Which of these 10 crystals that contain lanthanum has a net spin moment per atom of 1.27 μB, within 0.03 μB? I calculated the net spin moment per atom one candidate at a time with LAK in VASP 6.6.1. The geometries used here were relaxed with PBEsol first. We already have the density of states near the Fermi level for all candidates from earlier calculations:

```
candidate          structure  DOS within 0.2 eV of the Fermi level (states/eV per atom)
LaScNiO4                I4mm                                                       0.10
SrLaTiFeO6             F-43m                                                       0.54
LaMg2Mn               P4/mmm                                                       0.85
LaTiO3                  P3m1                                                       0.39
LaCo5                 P6/mmm                                                       1.15
LaMn2Si2              I4/mmm                                                       0.59
LaMnGa2               P4/mmm                                                       0.42
LaMnO3      cubic perovskite                                                       0.10
La2MoN2O2              P-6m2                                                       0.12
La2HfMnO6             P4/mmm                                                       0.28
```

Past results on crystals that contain lanthanum point one way. A higher density of states near the Fermi level usually comes with a larger net spin moment per atom, and that helps decide what to try. SrLaTiFeO6 goes first and comes out at 0.23 μB. The result is below the target, so the next candidate should have a higher density of states near the Fermi level. LaCo5 has 1.15 states/eV per atom and comes out at 1.27 μB. This result fits, so this crystal is the answer and the search ends.